We search among 10 crystals of four elements for one with an elastic constant C12 of 107.8 GPa within 4.0 GPa, computing one candidate at a time with SevenNet-0 in SevenNet.

For each candidate, the volume per atom is known from earlier calculations. The table lists these values.

| candidate | structure | volume per atom (Å³) |
|---|---|---|
| ScGaInAs3 | P3m1 | 27.36 |
| MgZnCd2O4 | P-4m2 | 14.56 |
| NbAlPb2O6 | P4/mmm | 12.68 |
| ZrTaCN | R-3m | 11.86 |
| Mg4SiSnO8 | F-43m | 10.72 |
| Sr2ScTaO6 | P4/mmm | 13.66 |
| ZnInNiAs | P3m1 | 17.91 |
| Sr2WTeO8 | I-4 | 15.45 |
| TiMo2Si2C5 | R3m | 11.85 |
| Ca2VMnO6 | P4/mmm | 11.35 |

Among crystals of four elements, a larger volume per atom has mostly gone together with a lower elastic constant C12 in earlier results, and the search makes use of this. We start with Sr2ScTaO6. The calculation gives 78.1 GPa. To raise the result, we pick Mg4SiSnO8, whose volume per atom is smaller at 10.72 Å³. The calculation gives 107.6 GPa. The value meets the target of 107.8 GPa within the tolerance, so this crystal is the one we want.